The aim was a density of 5.76 g/cm³ for Sn2Se3S (C2/m), with a tolerance of 0.01 g/cm³, reached by varying the biaxial strain in the (100) plane. All runs were done in VASP at the PBE+D3(BJ) level. Runs were available for -2, -1, 0, +1 and +2 %, and only for these.

A first run was made at +1 %. It gave 5.59 g/cm³. The result up to this point was too low, and stretching a crystal usually lowers its density. The search accordingly moved to −1 %, where the value was 5.69 g/cm³. From the last two runs, a linear estimate placed the target near −2.4 %. Since −2 % was the closest available setting, it was used, giving 5.76 g/cm³. This lay close enough to 5.76 g/cm³, and the search was ended after three runs.